The aim is to find the pressure at which the elastic constant C11 of Mg (hcp) reaches 72.8 GPa, within 0.6 GPa. This is determined by calculations with PBEsol in Quantum ESPRESSO 7.5. Runs can be carried out at 0, 0.5, 1 and 2 GPa and at no other settings.

The search was started at 0 GPa, where a value of 66.9 GPa was obtained. The first run was made at the extreme end of the available settings, and its result was too low. Only settings on one side therefore remain, and 0.5 GPa was taken next. It gave 69.9 GPa. Joining the last two results by a straight line puts the target at roughly 0.98 GPa. At 1 GPa, the nearest available setting, the result was 72.8 GPa. With this result inside the tolerance, the search was concluded after three runs.